Crystals that contain selenium screened by effective hole mass

We have 8 crystals that contain selenium to choose from. We want one with an effective hole mass of 0.502 mₑ, give or take 0.020 mₑ. Each candidate is calculated in turn with mBJ in VASP 6.6.1. We did not relax the structures with the same method. That step was done with PBE+D3(BJ).

From earlier calculations, each candidate has a known band gap. The table collects them.

| candidate | structure | band gap (eV) |
|---|---|---|
| BiSbTeSeS | R3m | 1.01 |
| SbAsSeSI2 | Pm | 1.63 |
| Al2TeSe | R3m | 1.54 |
| In2TeSe | R3m | 0.74 |
| Hf2SeS3 | P3m1 | 1.21 |
| As2SeSI2 | Pmn2_1 | 1.50 |
| Sb2Se3 | Pnma | 1.17 |
| Sn2Se3S | P3m1 | 1.07 |

Earlier results for crystals that contain selenium show that those with a larger band gap mostly have a larger effective hole mass. We use this to guide the choice.

First up is SbAsSeSI2, with an effective hole mass of 1.167 mₑ. The result is too high. We move to a smaller band gap and take BiSbTeSeS (1.01 eV). It gives 0.274 mₑ. A straight line through the last two results puts the target at a band gap of about 1.17 eV. Of the crystals left, Sb2Se3 comes nearest, at 1.17 eV. It gives 0.492 mₑ. That is close enough to 0.502 mₑ. This crystal is the one we wanted.